Among 12 crystals of space group C2/m, the search is for a crystal with a maximum zone-centre phonon frequency without LO shift of 393 cm⁻¹, allowing 20 cm⁻¹. Each candidate's maximum zone-centre phonon frequency without LO shift is computed in turn with SevenNet-l3i5 in SevenNet.

The mean atomic mass is already known for each candidate and is listed in the following table.

| candidate | mean atomic mass (u) |
|---|---|
| Sb4PClO4 | 61.75 |
| CoRu5Sn6 | 106.38 |
| HfTa3O8 | 70.78 |
| NiPdTe4 | 112.59 |
| Nb2As3 | 82.12 |
| MgHf4Pt | 155.56 |
| AlIn3Cu4O8 | 47.10 |
| TaW3Si6Ge2 | 87.19 |
| Al4CuSnO8 | 29.87 |
| CrWSi4 | 58.03 |
| TaMoSi2Ge2 | 79.72 |
| ZnAl4SnO8 | 30.00 |

Previous results for crystals of space group C2/m reveal that the mean atomic mass and the maximum zone-centre phonon frequency without LO shift tend to move in opposite directions, those with a higher mean atomic mass mostly having a lower maximum zone-centre phonon frequency without LO shift. This helps to narrow the search. The first calculation, for Nb2As3, yields 298 cm⁻¹. The last result lies below the target, which points to a crystal with a lower mean atomic mass. CrWSi4, at 58.03 u, produces 452 cm⁻¹. A linear estimate from the last two results gives a mean atomic mass of about 67.26 u. HfTa3O8 is nearest among those left. Its mean atomic mass is 70.78 u, and it gives 600 cm⁻¹. With HfTa3O8, the value moved in the wrong direction, a reminder that the mean atomic mass is only a rough guide. The search proceeds. With the value above the target, TaMoSi2Ge2 is chosen for its higher mean atomic mass of 79.72 u. Its result is 387 cm⁻¹. With this value close to 393 cm⁻¹, the search has found its crystal after four runs.